**Matching a required mean nearest-neighbour distance within a set of crystals that contain oxygen**

The task is to find which of 12 crystals that contain oxygen has a mean nearest-neighbour distance of 1.888 Å, within 0.009 Å. The mean nearest-neighbour distance is calculated with PBE in VASP, one candidate at a time. The table below gives the mean atomic mass of each candidate, which is known beforehand.

| candidate | mean atomic mass (u) |
|---|---|
| Li3NbV3O8 (R-3m) | 26 |
| Zr2HfNbO8 (I-4) | 48 |
| ZnAl3GaCdO8 (P-1) | 33 |
| AlGaIn2O6 (R3) | 42 |
| MoSnO4F2 (Pmmm) | 40 |
| Hf3SiO8 (R-3) | 58 |
| La3YAl4O12 (Im-3m) | 40 |
| ZnCd3O4 (P-43m) | 58 |
| Zr8O13 (R-3) | 45 |
| SrHfO3 (Cmcm) | 63 |
| Zn4GeSn3O12 (Cm) | 44 |
| ZnNiC2O6 (R-3) | 24 |

Earlier results for crystals that contain oxygen show that those with a higher mean atomic mass mostly have a larger mean nearest-neighbour distance. This guides the choice of the next candidate.

1. The search starts with ZnNiC2O6. Its mean nearest-neighbour distance is 1.462 Å.
2. Since the value is too low, the next candidate is Zr2HfNbO8, with a higher mean atomic mass of 48 u. Its result is 2.032 Å.
3. Joining the last two results by a straight line, we expect the target at a mean atomic mass of about 42 u. Among those left, AlGaIn2O6 (42 u) is nearest and gives 1.976 Å.
4. By a linear estimate the target should lie at a mean atomic mass of about 33 u. No remaining candidate is closer than ZnAl3GaCdO8, at 33 u, and its result is 1.892 Å.

Since the result is within the tolerance, the search has found its crystal.